We look for the uniaxial strain along x at which WSe2 (P6_3/mmc) has an energy above the undeformed crystal of 7.0 meV/atom, within 0.5 meV/atom, using PBEsol in the unnamed plane-wave code. Runs are possible only at the following settings: +0.6, +1.2, +1.8, +2.4 and +3 %.

Starting at +1.2 %, we get 1.8 meV/atom. The value so far is too low. Since the energy rises as the crystal is deformed further, the next run uses +2.4 %, which gives 7.1 meV/atom. This is within the tolerance, so the search ends here.